Goal: find the strain along a shortest lattice vector under uniaxial stress at which the ionisation energy of HfSeS (single layer) reaches 5.89 eV, within 0.01 eV. Calculations with PBE in CP2K answer this. Runs are possible only at -1.6, -0.8, 0, +0.8 and +1.6 %.

Starting at 0 %: 6.03 eV. The value is above the target. A single run says nothing about direction, so -0.8 % is tried as well and gives 5.96 eV. A straight line through the last two runs reaches the target at about -1.60 %. The nearest available setting is -1.6 %, which gives 5.89 eV. The search ends with this run, as the result lies within the tolerance.